Which of 8 crystals of space group P-6m2 that contain antimony has a minimum optical phonon frequency of 52.5 cm⁻¹, within 2.0 cm⁻¹? We answer this by calculating the minimum optical phonon frequency of one candidate after another with SevenNet-l3i5 in SevenNet. Earlier calculations provide the mean nearest-neighbour distance of each candidate, listed as follows.

```
candidate   mean nearest-neighbour distance (Å)
Mg14AgSb                                  3.107
AgAu2Sb                                   2.929
Sc6BiSb                                   3.187
Sc2AlSb3                                  2.953
Zr6BiSb                                   3.114
Fe2SbP                                    2.418
Sr2NiCuSb2                                2.848
Ti6BiSb                                   2.881
```

For crystals of space group P-6m2 that contain antimony, earlier results indicate that the minimum optical phonon frequency is mostly lower where the mean nearest-neighbour distance is larger. This trend guides the search. The first candidate is Mg14AgSb, with a calculated minimum optical phonon frequency of 41.0 cm⁻¹. The value is too low. We therefore turn to Sc2AlSb3, whose mean nearest-neighbour distance is smaller at 2.953 Å, and obtain 51.9 cm⁻¹. This crystal meets the target, and no further candidates are examined.